# Crystals of space group P-3m1 screened for density of states near the Fermi level

We look for a density of states near the Fermi level of 0.30 states/eV per atom, within 0.01 states/eV per atom, among 10 crystals of space group P-3m1. Each candidate gets its own PBE+rVV10L calculation in VASP. These calculations start from structures already relaxed with PBEsol.

The following table gives the mean atomic mass, known in advance, for all candidates:

```
candidate  mean atomic mass (u)
HfTi2N3                      53
HfNb2N3                      68
FeNiTe2                      92
PdPtS2                       91
WMoN2                        77
NiPtS2                       79
CuPtS2                       81
CrMo3N4                      49
TiAlMoC                      46
Zr2HfN3                      67
```

We rely on a trend seen in crystals of space group P-3m1. There, the density of states near the Fermi level is mostly higher when the mean atomic mass is higher. The trend applies only to crystals of space group P-3m1.

First comes HfNb2N3. The calculated density of states near the Fermi level is 0.42 states/eV per atom. Above target. We move to a lower mean atomic mass and calculate HfTi2N3, at 53 u. This gives 0.36 states/eV per atom. This is too high. The next candidate should have a lower mean atomic mass. CrMo3N4, at 49 u, gives 0.57 states/eV per atom. The result for CrMo3N4 moved away from the target, against the rule of thumb. So the mean atomic mass is not all that counts. The search continues. Since the result is too high, the next choice is TiAlMoC, with a lower mean atomic mass of 46 u. The calculation gives 0.31 states/eV per atom. Its result meets the target of 0.30 states/eV per atom. This crystal is the answer.